For AlIn2Sb2As (F222), the biaxial strain in the (001) plane is sought at which the in-plane stress comes to -3.7 GPa, within 0.4 GPa. Each run is a calculation with PBEsol in VASP. The set of settings at which calculations were possible is limited to -3, -1.5, +1.5 and +3 %.

A first run is made at +1.5 %, giving 1.7 GPa. Given that the present result is too high, and given that more stretching needs more tensile stress, the appropriate next setting is -3 %. It gives -3.9 GPa. This value meets the target of -3.7 GPa within the tolerance, so no further runs are required. The runs, when interpolated, suggest that the value would equal -3.7 GPa exactly at about -2.84 %.